At which share of Hf replaced by Zr does the density of HfC (rock salt) reach 9.703 g/cm³, within 0.300 g/cm³? This is determined by calculations with r2SCAN in the unnamed code. No settings other than 0, 25, 50, 75 and 100 % were considered in the calculations.

The value obtained in the first run, at 75 %, is 8.033 g/cm³. The result lies below the target. To find the direction, a second run is performed at 25 %, which yields 11.085 g/cm³. By a linear estimate from the last two runs, the target lies at about 48 %. The run is made at the nearest available setting, 50 %, and gives 9.542 g/cm³. The deviation from the target is within the tolerance. The search was therefore closed.